The study seeks the pressure at which ZrHf (Cmmm) has a lattice parameter b of 5.314 Å, within 0.004 Å. We run PBE in CP2K to find it. Runs are available at 0, 1.5, 3 and 4.5 GPa and at no other setting.

A first calculation at 0 GPa gives 5.343 Å. With the value too high, the study turns to the side that the physics favours, because pressure usually shortens the lattice parameters. It runs 1.5 GPa and obtains 5.313 Å.

With this the search reaches 5.314 Å within the tolerance and stops. Between the runs, the value would reach exactly 5.314 Å at about 1.45 GPa.